Strain along [0001] under uniaxial stress needed for a chosen volume per atom in RuBiO3 (R3c)

Target: a volume per atom of 12.927 Å³ for RuBiO3 (R3c), within 0.010 Å³. Setting: strain along [0001] under uniaxial stress. Method: MACE-MPA-0 in MACE 0.3.16. Runs can be done only at -1.2, 0, +1.2 and +2.4 %, and at no other settings.

First up is -1.2 %, giving 12.710 Å³.

So far the result is too low, and stretching a crystal usually gives it more volume. That points to +1.2 %, and the run there gives 12.858 Å³.

A straight line through the last two runs reaches the target at about +2.3 %. The nearest available setting is +2.4 %, which gives 12.929 Å³.

That falls within tolerance, which finishes the search in three runs.

The table below lists every run described above, in the order in which it was made.

```
strain (%)  volume per atom (Å³)
-1.2                      12.710
1.2                       12.858
2.4                       12.929
```